Searching crystals of four elements for a wanted density

Out of 16 crystals of four elements, we want the one with a density of 9.38 g/cm³, within 0.20 g/cm³. Calculations use MACE-MPA-0 in MACE and treat one candidate at a time.

For each candidate we already have the mean atomic mass, which is shown here.

| candidate | mean atomic mass (u) |
|---|---|
| Ga3InSbP3 (R3m) | 67.33 |
| TaFePb2O6 (Pmna) | 74.72 |
| Rb2KAuO (P4/mmm) | 84.60 |
| AlGa2Ag3O6 (C2/m) | 48.84 |
| TiTaVC (R3m) | 72.94 |
| Ca2SiCO6 (R32) | 21.62 |
| AlCoNO (Pmc2_1) | 28.98 |
| Rb2KInF6 (Fm-3m) | 43.88 |
| Ta3Nb3As4C2 (P-3m1) | 95.44 |
| LiAgIBr (R3m) | 80.40 |
| HfTiPb2O6 (P4mm) | 73.68 |
| ZrNbNi4Si4 (Cmmm) | 53.12 |
| Mg2ZnCdSe4 (I-42m) | 67.79 |
| TaVSi3Ge (P4mm) | 64.80 |
| LaScAl2O6 (Imm2) | 33.38 |
| MnGaFeBi (Pmn2_1) | 97.37 |

Earlier results for crystals of four elements show that those with a higher mean atomic mass mostly have a higher density. We use this to decide which candidate to try next.

The first candidate is ZrNbNi4Si4, and its density comes out as 6.64 g/cm³. As the value falls short of the target, the next candidate is chosen with a higher mean atomic mass. This is LiAgIBr (80.40 u), which yields 5.05 g/cm³. Here the trend breaks down: LiAgIBr ends up further from the target. We keep in mind that the mean atomic mass is only a rough guide and continue. With the value too low, the next choice is MnGaFeBi, which has a higher mean atomic mass of 97.37 u and gives 9.31 g/cm³. So this is the crystal we were looking for.